We sought, among 13 sheets that contain molybdenum, one with an effective electron mass of 0.56 mₑ, within 0.01 mₑ. The effective electron mass was calculated for one candidate at a time, using r2SCAN+D3(BJ) in GPAW. Values of the minimum direct gap from earlier calculations are available for all candidates and are collected in the table below.

| candidate | form | minimum direct gap (eV) |
|---|---|---|
| W3MoS8 | 2 layers | 1.83 |
| W3MoTeS7 | single layer | 1.77 |
| WMo3S8 | single layer | 1.82 |
| MoSe2 | single layer | 1.56 |
| MoTeSe | 4 layers | 1.31 |
| Mo4Se7S | single layer | 1.57 |
| MoTeS | single layer | 1.51 |
| Mo2SeS3 | single layer | 1.73 |
| MoS2 | single layer | 1.80 |
| WMoTeSe3 | 2 layers | 1.35 |
| WMoSe4 | single layer | 1.59 |
| WMoS4 | single layer | 1.85 |
| MoSeS | single layer | 1.67 |

For sheets that contain molybdenum, earlier results indicate that the effective electron mass is mostly smaller where the minimum direct gap is larger. This served as a guide in the search.

We began with MoS2, whose effective electron mass comes out as 0.44 mₑ. With the value below the target, we turned to MoSe2, whose minimum direct gap is smaller at 1.56 eV, giving 0.51 mₑ. From the last two results, a straight line meets the target at a minimum direct gap of roughly 1.39 eV. Among those left, WMoTeSe3 is nearest with 1.35 eV, and its result is 0.51 mₑ. Being too low, the value calls for a smaller minimum direct gap. For MoTeSe, with 1.31 eV, the result is 0.60 mₑ. With the results in hand and the search rule applied, the wanted crystal is expected to have a minimum direct gap between 1.31 eV and 1.35 eV. Among the candidates not yet tried, none lies in that range, and the search therefore ends here. The closest value was found for MoTeSe, namely 0.60 mₑ.